The task is to find the biaxial strain in the (110) plane at which GaCu6Pt (P4/mmm) has a mean nearest-neighbour distance of 2.6023 Å, within 0.0020 Å, using PBE in GPAW. The choice is limited to -3, -2, -1 and 0 %, since runs are possible only there.

A first run at 0 % yields 2.6155 Å. The value so far is too high. Since stretching a crystal usually moves its atoms apart, the next setting is -1 %, which gives 2.6023 Å. The result is within the tolerance, and no further run is needed.